### Finding the biaxial strain in the (0001) plane that gives Sn3Se5S (R3) the wanted minimum direct gap

Using GPAW 26.7.0 with PBE+D3(BJ), I searched for the biaxial strain in the (0001) plane at which the minimum direct gap of Sn3Se5S (R3) comes to 0.81 eV, within 0.01 eV. For this check, the available settings are -1.5, -0.75, 0, +0.75 and +1.5 %, so the answer has to come from one of those.

At 0 % the result is 0.76 eV.

The value is below the target, but one run says nothing about the slope. A second run at +1.5 % gives 0.56 eV.

The last step went the wrong way, so next is -1.5 %, on the other side. It gives 0.81 eV.

Close enough to the target of 0.81 eV. Done after three runs.